At which biaxial strain in the (001) plane does the density of TaWC2 (P4/mmm) reach 14.914 g/cm³, within 0.040 g/cm³? To answer this, we ran PBEsol calculations in VASP. Keep in mind that results exist only at -1.2, 0, +1.2 and +2.4 %.

The first run, at 0 %, gives 15.215 g/cm³. The value so far is too high. Since stretching a crystal usually lowers its density, the next setting to try is +1.2 %, which gives 14.916 g/cm³. It is within the tolerance, so the search is done after two runs.